Films with (100) faces that contain arsenic: screening by surface energy

This entry looks for a surface energy of 0.561 J/m², to within 0.030 J/m², among 16 films with (100) faces that contain arsenic, calculating one candidate at a time with PBE in VASP.

Earlier calculations already give the mean nearest-neighbour distance of every candidate, listed below.

```
candidate       crystal structure    film  mean nearest-neighbour distance (Å)
In5Sb4As(100)               I-4m2   4.7 Å                                 2.78
SrNi2As2(100)              I4/mmm   8.3 Å                                 2.48
CoAuAs2S2(100)               P2_1  11.8 Å                                 2.34
AlNi2As(100)               Pmn2_1   7.0 Å                                 2.34
B3AsN2(100)                  Imm2   4.3 Å                                 1.61
Ga2AsP(100)                  C2/m  13.1 Å                                 2.39
Al4GaAs5(100)                Imm2   4.1 Å                                 2.42
CaCo2As2(100)              I4/mmm   6.0 Å                                 2.41
CaPd2As2(100)              I4/mmm   8.7 Å                                 2.60
GaIn2As2P(100)              I-4m2   6.3 Å                                 2.55
CuAs2(100)                   Pnnm   4.7 Å                                 2.35
In3SbAsP(100)                Imm2  11.1 Å                                 2.66
In5Sb3As2(100)              I-4m2   6.9 Å                                 2.76
Al3AsP2(100)               Pmn2_1   9.9 Å                                 2.37
Ga4InAs5(100)                Imm2   8.3 Å                                 2.49
Al3As2P(100)                I-4m2  10.0 Å                                 2.41
```

Within films with (100) faces that contain arsenic, earlier results mostly pair a larger mean nearest-neighbour distance with a lower surface energy. The selection follows this.

Starting with AlNi2As(100), the result is 1.384 J/m². With the value too high, In5Sb4As(100) comes next for its larger mean nearest-neighbour distance of 2.78 Å, and it gives 0.299 J/m². A linear estimate from the last two results places the target near a mean nearest-neighbour distance of 2.67 Å. The closest remaining candidate is In3SbAsP(100) (2.66 Å), which gives 0.424 J/m². The linear estimate from the last two results is a mean nearest-neighbour distance of about 2.53 Å. Of the crystals left, GaIn2As2P(100), at 2.55 Å, is nearest, and it gives 0.556 J/m². This is the crystal we were looking for, so the search stops here.